This section identifies which of 13 crystals that contain tantalum reaches a transverse speed of sound of 2.146 km/s to within 0.090 km/s. Each candidate is calculated in turn with PET-OMat-S in UPET 0.3.1.

Earlier calculations give the volume per atom for every candidate, as listed in the following table.

| candidate | volume per atom (Å³) |
|---|---|
| Ta2Nb2WMoC3N3 (Cm) | 10.73 |
| TiTaNbMo3 (Cmm2) | 16.61 |
| Ba2TaAlO6 (P4/mmm) | 13.24 |
| TaNbSi2 (P4/mmm) | 17.21 |
| Ti2Ta (cubic Laves) | 17.38 |
| HfTaSi2 (P4/mmm) | 18.02 |
| HfTiTa2Si8 (P2) | 14.94 |
| TaSi5C6 (P31m) | 11.08 |
| TaWMo2Si8 (Cmm2) | 13.89 |
| Ti3TaSi4 (Pmm2) | 15.23 |
| Ta5SiB2 (I4/mcm) | 14.12 |
| Ta4SeS3N4 (I4mm) | 13.24 |
| TiTaRhRu (P4mm) | 15.39 |

The choice of candidates follows a trend from earlier results for crystals that contain tantalum: a larger volume per atom mostly comes with a lower transverse speed of sound.

As the first candidate, TiTaRhRu has a transverse speed of sound of 2.461 km/s.

Since the result exceeds the target, the next candidate has a larger volume per atom. This is TiTaNbMo3 (16.61 Å³), which gives 2.172 km/s.

This matches the target of 2.146 km/s, so the search ends with this crystal.